The task: find the biaxial strain in the (10-10) plane that gives NaLiTa2O6 (R3) a mean nearest-neighbour distance of 1.980 Å, within 0.001 Å. We calculate with SevenNet-l3i5 in SevenNet. Only a fixed set of settings is available: -3, -2, -1 and 0 %.

At 0 % the calculation gives 2.004 Å.

Physics points the way here: stretching a crystal usually moves its atoms apart. With the value too high, we pick −2 %. The result is 1.988 Å.

The last two runs give a linear estimate of about −3.0 %. We choose −3 %, the closest setting, and find 1.980 Å.

We are within the tolerance now, and the search stops after three runs.

The table below gives the runs in the sequence they were made.

```
strain (%),mean nearest-neighbour distance (Å)
0,2.004
-2,1.988
-3,1.980
```